## Selection of crystals of space group P2_13 with a given mean nearest-neighbour distance

We search 8 crystals of space group P2_13 for a mean nearest-neighbour distance of 2.48 Å, within 0.01 Å, calculating one candidate at a time with LDA in GPAW 26.7.0. The known mean atomic mass of the candidates is as follows.

| candidate | mean atomic mass (u) |
|---|---|
| ZrSO | 46 |
| CoAsS | 55 |
| NiAsS | 55 |
| ReSi | 107 |
| CoSbS | 71 |
| NiBiSe | 116 |
| CoSi | 44 |
| PdBiSe | 131 |

The choice is guided by earlier results for crystals of space group P2_13, in which a higher mean atomic mass mostly coincides with a larger mean nearest-neighbour distance.

The search begins with CoAsS. Its mean nearest-neighbour distance is 2.25 Å.

The result falls short of the target. The next candidate therefore has a higher mean atomic mass: NiBiSe (116 u), which gives 2.48 Å.

The crystal matches the target value 2.48 Å within the tolerance, which ends the search.